# How to tune the band gap of SiGe (P-3m1) through the thickness of a hydrogen-capped film with (11-20) faces

Here we search for the thickness of a hydrogen-capped film with (11-20) faces that gives SiGe (P-3m1) a band gap of 3.4 eV, to within 0.1 eV. The calculations are done with HSE06, using VASP. Before these calculations, the crystal structures had been relaxed with PBE. Only the following settings are open to us for calculations: 4, 5.9, 7.9 and 9.9 Å. Any answer must come from one of these.

The first run, at 7.9 Å, gives 2.1 eV. This is too low. From one run alone we cannot tell which way to move, so a second run is made at 4 Å. It gives 3.4 eV. This is close enough to the target of 3.4 eV, so the search ends after two runs.